Question: at which biaxial strain in the (001) plane does CoNi2Pd3 (Amm2) reach a density of 10.23 g/cm³, to within 0.02 g/cm³? The answer comes from PBE calculations run in SIESTA 5.4.2. The available runs cover 0, +1, +2 and +3 %, and nothing in between or beyond.

We start at 0 %, which gives 10.29 g/cm³.

The value so far is too high. Since stretching a crystal usually lowers its density, the next setting to try is +1 %, which gives 10.19 g/cm³.

No setting hits the target of 10.23 g/cm³. The results for 0 % and +1 %, which are neighbours, lie on either side of it, but neither is within the tolerance. The closer of the two is +1 %, with 10.19 g/cm³. A straight line between the two results reaches the target at about +0.6 %.